### Which of the films with (110) faces meets a target ionisation energy?

Using CP2K 2026.2 at the PBE level, we calculate the ionisation energy of 14 films with (110) faces one at a time until a value of 7.497 eV, within 0.200 eV, is found. All structures had been optimised with r2SCAN before the present calculations. The band gap of each candidate, known from earlier calculations, is listed below.

| candidate | crystal structure | film | band gap (eV) |
|---|---|---|---|
| SiO2(110) | I-42d | 5.3 Å | 4.508 |
| SiGeO4(110) | I4_1md | 4.3 Å | 3.212 |
| YAuSn(110) | half-Heusler | 4.7 Å | 0.401 |
| Al7Sb2As5(110) | – | 14 Å, Sb at the surface | 0.390 |
| InAgS2(110) | I-42d | 6.3 Å | 1.593 |
| Rb2Se(110) | antifluorite | 5.7 Å | 1.577 |
| AgGaS2(110) | I-42d | 8.2 Å | 1.792 |
| Li2VO2F(110) | C2/m | 7.9 Å | 0.501 |
| ZrCoBi(110) | half-Heusler | 11.0 Å | 0.147 |
| ScNiSb(110) | half-Heusler | 4.3 Å | 0.439 |
| ZrHfO4(110) | I4_1/a | 7.1 Å | 3.655 |
| LaSO(110) | Cmce | 8.0 Å | 1.890 |
| InAgSe2(110) | I-42d | 10.7 Å | 1.032 |
| LiMgAs(110) | half-Heusler | 4.4 Å | 1.667 |

For films with (110) faces, earlier data suggest that the ionisation energy is mostly higher where the band gap is larger, which is used to direct the search.

We begin with LaSO(110), for which the ionisation energy is 3.613 eV.

Since the result lies below the target, the next candidate should have a larger band gap. The choice is SiO2(110) (4.508 eV), giving 7.576 eV.

The result agrees with 7.497 eV within the tolerance, so this crystal is the one sought.